## Matching a target density of states near the Fermi level in NiPtRu2 (P2/m) by varying the pressure

The pressure is sought at which the density of states near the Fermi level of NiPtRu2 (P2/m) reaches 1.535 states/eV per atom, within 0.005 states/eV per atom. This is answered by calculations with PBE in VASP. No settings other than 0, 3, 6 and 12 GPa can be used for the runs.

At 0 GPa, a first value of 1.550 states/eV per atom is obtained. Too high a value was returned by the first run. That run had been made at an extreme setting. For this reason the remaining candidates all lie on one side, and 6 GPa is taken next. The result is 1.502 states/eV per atom. By a linear estimate, about 1.9 GPa is needed. This is rounded to 3 GPa. There, 1.525 states/eV per atom is obtained. Between 0 GPa and 3 GPa, no further settings are available. The target of 1.535 states/eV per atom falls between their results, but neither is within the tolerance. The closer value, 1.525 states/eV per atom, is given by 3 GPa. By a straight line between the two results, the target would be reached at about 1.8 GPa.